Lattice parameter a of AlGaCu6 (Pmm2) as a function of pressure

This section determines, by PBE calculations in SIESTA, the pressure for which the lattice parameter a of AlGaCu6 (Pmm2) is 4.202 Å, within 0.006 Å. No settings other than 0, 5, 10 and 15 GPa are accessible to calculation.

The search begins at 0 GPa, where the result is 4.252 Å. At this stage the result was too high. It is known that pressure usually shortens the lattice parameters. Accordingly, the search moved to 5 GPa, where the calculated value was 4.205 Å. As this is within the tolerance of the target value, no further runs were made. The search required two runs.